Calculations with r2SCAN, run in VASP, were used to find the biaxial strain in its plane that brings the film height of In2BrCl (single layer) to 3.39 Å, allowing a deviation of 0.01 Å. Calculations for this entry are available only at 0, +1, +2 and +3 %.

Starting at 0 %, the calculation gives 3.53 Å. Too high at the extreme setting, so the next run moves inward. At +2 % the result is 3.43 Å. Taking a straight line through the previous two runs, the target falls at about +2.8 %, and the closest setting that can be used, +3 %, produces 3.39 Å. This meets the target of 3.39 Å within the tolerance, and the search is complete.